Among 11 crystals that contain zinc, the one with a shear modulus of 45.2 GPa, within 1.0 GPa, is sought. The shear modulus is calculated for one candidate at a time with PET-OMat-S in UPET 0.3.1.

The volume per atom of each candidate, known from earlier calculations, is listed in the following table.

```
candidate	volume per atom (Å³)
Zn2Cd2SeS3 (Fmm2)	23.879
Zn2AuPdGe2 (R3m)	18.703
MgZnCd2Te3S (P1)	31.177
VZn2BO6 (R3)	10.043
K2MgZnH6 (Fm-3m)	12.246
MnZnCdSe3 (Imm2)	26.290
MgZnO2 (I-42d)	12.312
ZnHg4Te3S2 (R3m)	31.357
Mn3Zn2Ga (P4/mmm)	13.590
MgZn3CdSe5 (Imm2)	25.466
ZnInPt (Imma)	17.841
```

For crystals that contain zinc, a larger volume per atom has been found in earlier results to go mostly with a lower shear modulus, and the selection was guided accordingly.

The search is started with MnZnCdSe3, which gives 17.4 GPa. A crystal with a smaller volume per atom is required because the result lies below the target. MgZnO2, with a volume per atom of 12.312 Å³, is calculated next and gives 45.1 GPa. This crystal is thus the one sought, and no further candidates were calculated. In total, two runs were made.